The question is at which thickness of a film with (11-20) faces the band gap of GaP (wurtzite) reaches 1.72 eV, within 0.03 eV. Calculations with optB88-vdW in SIESTA 5.4.2 answer it. The calculations start from structures relaxed earlier with PBEsol. Calculations are available only at 3.8, 7.7, 11.5 and 15.3 Å.

The search starts at 11.5 Å, which gives 1.49 eV. With the value too low and only one run so far, a second run at 3.8 Å is needed. It yields 1.94 eV. The target lies between the results at 3.8 Å and 11.5 Å, so the next run is at 7.7 Å, between them. It gives 1.72 eV. The result meets the target of 1.72 eV within the tolerance, so the search stops here.

The table below summarizes every run, arranged in the sequence in which it was performed.

```
thickness (Å)  band gap (eV)
11.5                    1.49
3.8                     1.94
7.7                     1.72
```